The question was at which pressure the minimum direct gap of AgBiO2 (P4mm) reached 1.44 eV, within 0.01 eV. We answered it with HSE06 calculations in VASP 6.6.1. We did not relax the structures here. That had been done earlier with PBEsol. Runs were possible only at 0, 1.5, 3, 4.5 and 6 GPa.

At 1.5 GPa, the first run gave 1.49 eV.

This was too high. With one run only, the direction was unknown. A run at 4.5 GPa gave 1.44 eV.

That met the tolerance. The search was over after two runs.